Using PET-MAD-S 1.6 in UPET, we calculate the Debye temperature of 11 crystals of space group Cm one at a time until one reaches 520.10 K, within 20.00 K. We already know the volume per atom of each candidate from previous calculations. The values are as follows.

\begin{tabular}{lr}
\hline
candidate & volume per atom (Å³) \\
\hline
WMoAsP3 & 15.38 \\
Zn3HgTe3Se & 28.69 \\
Ti2TaNbSi8 & 14.34 \\
Cd6TeSe4S & 29.21 \\
Cd5Pb3Te8 & 35.98 \\
ZnGaAgSe3 & 24.16 \\
Y2ScInN4 & 13.38 \\
Ga3SbAsP & 23.72 \\
Zr3NbMo2N6 & 11.47 \\
Al5Sb2As3 & 25.42 \\
Al5GaAs3P3 & 21.68 \\
\hline
\end{tabular}

For crystals of space group Cm, earlier results link a larger volume per atom to a lower Debye temperature in most cases. We let this steer the search.

First we calculate Cd5Pb3Te8, which gives a Debye temperature of 121.96 K. Since the value lies below the target, we move to a smaller volume per atom and take WMoAsP3, at 15.38 Å³. It yields 491.51 K. Linear estimate: a volume per atom of about 13.79 Å³. Among the remaining crystals, Y2ScInN4 (13.38 Å³) comes nearest, and its result is 566.37 K. We fit a straight line to the last two results and read off a volume per atom of about 14.62 Å³. Next is Ti2TaNbSi8, whose volume per atom of 14.34 Å³ is closest. It gives 556.11 K. After four runs, we stop the search. The rule and the results point to a volume per atom between 14.34 Å³ and 15.38 Å³, and no candidate we have not yet tried lies in that window. WMoAsP3 comes closest, with 491.51 K.